This section finds the share of Te replaced by Se that gives TaVTe8 (P422) a bulk modulus of 47 GPa. The tolerance is 1 GPa. PET-OMat-S calculations in UPET 0.3.1 are used. The available settings are 37.5, 50, 87.5 and 100 %. No other settings can be run.

We start at 50 %. The result is 41 GPa. The value is too low, and the direction is not yet known. A run at 37.5 % gives 38 GPa. From a straight line through the last two points, the target lies at about 75 %. The run at 87.5 % gives 45 GPa. We go further in the same direction, to 100 %. The result is 48 GPa. The target is met within the tolerance, and the search is complete. An interpolation between runs puts the exact value of 47 GPa at about 95.8 %.